Task: find the biaxial strain in the (0001) plane that brings the volume per atom of Ga2AsP (P3m1) to 21.902 Å³ (tolerance 0.040 Å³). Method: MACE-MPA-0+D3(BJ), program: MACE. Admissible settings: 0, +0.8, +1.6 and +2.4 %. No intermediate values can be computed.

First run: 0 %, result 21.624 Å³.

The value so far is too low. Since stretching a crystal usually gives it more volume, the next run uses +0.8 %. It gives 21.886 Å³.

The deviation from the target 21.902 Å³ is within the tolerance. The search ends here.